The aim is to find, among 15 crystals that contain zinc, one with a mean nearest-neighbour distance of 2.6841 Å, to within 0.0300 Å. The mean nearest-neighbour distance is calculated with vdW-DF-cx in SIESTA, one candidate at a time.

Known values of mean atomic mass for all candidates are as follows.

```
candidate          mean atomic mass (u)
Mg2Zn5O7 (R3m)                       35
ZnHgSe2 (P3m1)                      106
MgZnO2 (R-3m)                        30
ZnPbTe2 (R-3m)                      132
ZnPbS2 (R3m)                         84
Mg2Zn3CdO6 (Cm)                      38
Zn2Au (I4/mmm)                      109
ZnGeN2 (P2_1/c)                      42
ZnGeN2 (R3m)                         42
MgZn5O6 (Cm)                         37
Mg2Zn3Te4Se (R3m)                    83
ZnS (zinc blende)                    49
Mg5Zn2Se7 (Immm)                     58
ZnHgTeSe (R3m)                      118
Mg2ZnCdS4 (Cm)                       44
```

For crystals that contain zinc, earlier data link a higher mean atomic mass to a larger mean nearest-neighbour distance in most cases, and this steers the selection.

1. The search starts with MgZn5O6, which gives 1.9792 Å.
2. That is too low. The next candidate has a higher mean atomic mass: Zn2Au (109 u), which gives 2.6725 Å.

Close enough to 2.6841 Å, so this crystal is the one looked for.